Target: a maximum zone-centre phonon frequency without LO shift of 191.71 cm⁻¹ (within 0.80 cm⁻¹) for Sn (diamond). The biaxial strain in the (001) plane is varied and each setting is calculated with PBEsol in VASP. Calculations are available only at -3, -1.5, 0, +1.5 and +3 %.

At +1.5 %, the starting point, the result is 178.64 cm⁻¹. The value lies below the target, and a probe at +3 % follows to find the direction. It returns 175.76 cm⁻¹. The last step went the wrong way, so 0 %, on the other side, is next. It gives 181.23 cm⁻¹. The change was in the right direction but too small. A run further on, at -1.5 %, gives 186.55 cm⁻¹. Drawing a straight line through the last two runs puts the target near -3.0 %. The closest available setting is -3 %, which gives 191.79 cm⁻¹. This satisfies the tolerance. No more settings are tried.